Finding the biaxial strain in the (0001) plane that gives LiNbO3 (R3c) a chosen density

r2SCAN calculations in the unnamed plane-wave code are used to find the biaxial strain in the (0001) plane at which the density of LiNbO3 (R3c) equals 4.77 g/cm³ to within 0.01 g/cm³. Runs are available at -2, -1, 0, +1 and +2 % and at no other settings.

A first calculation at 0 % returns 4.64 g/cm³.

The value obtained so far is too low. Since stretching a crystal usually lowers its density, the next run uses -2 %, which gives 4.77 g/cm³.

That is within the tolerance, and the search stops here, after two runs in total.